### Al2GaP3 (Cc): adjusting biaxial strain in the (001) plane to reach a set density

Goal: a density of 3.021 g/cm³ (within 0.010 g/cm³) for Al2GaP3 (Cc), reached by changing the biaxial strain in the (001) plane. Calculations were done with r2SCAN+D3(BJ) in GPAW 26.7.0. The possible settings were -1.5, 0, +1.5 and +3 %, and runs were restricted to these.

Starting at 0 %, we obtained 2.950 g/cm³. Because stretching a crystal usually lowers its density and the last result was too low, the next setting followed directly: -1.5 %. Its run gave 3.016 g/cm³. The value was within the tolerance, so we stopped after two runs.